# Search for a target minimum direct gap among crystals of three elements

The question is which of 12 crystals of three elements has a minimum direct gap of 4.3 eV, within 0.1 eV. The minimum direct gap is calculated with HSE06@PBE in GPAW, one candidate at a time. The atomic positions and cell shapes had been optimized beforehand with rev-vdW-DF2. The table below gives the known mean atomic mass of every candidate.

```
candidate	structure	mean atomic mass (u)
PdSe2O5	C2/c	43.0
Bi2SO2	R3m	96.4
GaAlN2	Pmma	31.2
Zn2SnTe3	P3m1	105.4
MgPbS2	R3m	73.9
MgSnO2	P2_1/m	43.8
Mg3GeO4	C2/m	26.2
PtGeO2	P4mm	74.9
Sn4Se5S3	Cm	80.5
B2SeC	P3m1	28.2
In2ICl	Amm2	98.0
Al3B5N8	C2	15.4
```

For crystals of three elements, earlier calculations indicate that the minimum direct gap is mostly smaller where the mean atomic mass is higher. The search made use of this.

1. The first candidate is In2ICl, whose minimum direct gap comes out as 1.7 eV.
2. Since the value falls short of the target, the next candidate is Mg3GeO4, whose mean atomic mass is lower at 26.2 u. Its result is 3.1 eV.
3. This is too low, so a crystal with a lower mean atomic mass is taken next: Al3B5N8, with a mean atomic mass of 15.4 u. It gives 4.4 eV.

This crystal is therefore the one that was sought, and the search ended there.